We wanted to find the biaxial strain in the (001) plane at which NbCoRhRu (Pmmm) had a volume per atom of 14.019 Å³, give or take 0.030 Å³. For that we ran PBEsol in Quantum ESPRESSO. Only the settings 0, +1.5, +3 and +4.5 % are admissible for the calculations.

We started at +1.5 % and got 13.590 Å³. At this point the value was too low. We knew that stretching a crystal usually gives it more volume, so we moved to +3 %, which gave 13.802 Å³.

Joining the last two results with a straight line pointed to about +4.5 % for the target. The run at +4.5 %, the nearest available setting, gave 14.003 Å³. That was within the tolerance, so we stopped there.